**Locating the wanted maximum zone-centre phonon frequency without LO shift among crystals that contain iron**

Which of 12 crystals that contain iron has a maximum zone-centre phonon frequency without LO shift of 221.94 cm⁻¹, within 6.00 cm⁻¹? Candidates are calculated one at a time with r2SCAN in VASP 6.6.1.

Each candidate's mean nearest-neighbour distance, as obtained in earlier calculations, is given here.

| candidate | structure | mean nearest-neighbour distance (Å) |
|---|---|---|
| TiInFeCo | F-43m | 2.6030 |
| AlFe | CsCl type | 2.4670 |
| FePd3 | Cu3Au type | 2.7314 |
| AlFe3 | Cu3Au type | 2.5741 |
| VFeBi | half-Heusler | 2.5522 |
| GaFe2Pt | F-43m | 2.5812 |
| ZrInFeCo | F-43m | 2.6922 |
| Fe2PtPb | F-43m | 2.7498 |
| FeSe2 | Pnnm | 2.3609 |
| HfInFeCo | F-43m | 2.6730 |
| FeNi3 | Cu3Au type | 2.4842 |
| VAlFe2 | Heusler | 2.4499 |

Within crystals that contain iron, candidates with a larger mean nearest-neighbour distance have mostly shown a lower maximum zone-centre phonon frequency without LO shift in earlier results, which directs the selection.

HfInFeCo comes first and gives 239.96 cm⁻¹. Too high. A candidate with a larger mean nearest-neighbour distance is next, ZrInFeCo (2.6922 Å), which gives 235.32 cm⁻¹. The result lies above the target, so the search moves to a larger mean nearest-neighbour distance. FePd3, at 2.7314 Å, gives 218.14 cm⁻¹. This crystal is the match, found after three runs.